Searching over the biaxial strain in the (010) plane for a wanted minimum direct gap of HfCd4SnO8 (P2/m)

This search concerns HfCd4SnO8 (P2/m). We want its minimum direct gap to come to 0.79 eV, within 0.01 eV, by choosing the biaxial strain in the (010) plane. Each setting is calculated with PBE in VASP. The calculations can be done only at -1, -0.5, 0, +0.5 and +1 %.

A first run at 0 % gives 0.87 eV. The value is too high. To find the direction, we try -0.5 %. This gives 0.91 eV. A linear estimate from the last two runs points to about +1.00 %. We take the nearest setting, +1 %. The result is 0.78 eV. The tolerance is met. The search took three runs in total.